The mean nearest-neighbour distance of CsO2 (I4/mmm) should reach 1.8630 Å within 0.0006 Å. The biaxial strain in the (001) plane is varied to find the point. Method: PET-OMAD-S, program: UPET. Calculations can be done for -3.6, -2.4, -1.2 and 0 % and for no other settings.

Starting point: 0 %. Result: 1.8520 Å.

Run one was at an extreme setting. The value was below the target. Only one direction is left to search. -1.2 % was tried next. Result: 1.8557 Å.

The last two points on a straight line give about -3.6 % for the target. The run goes to -3.6 %, the nearest option, and gives 1.8631 Å.

This lies within the tolerance. The search ends.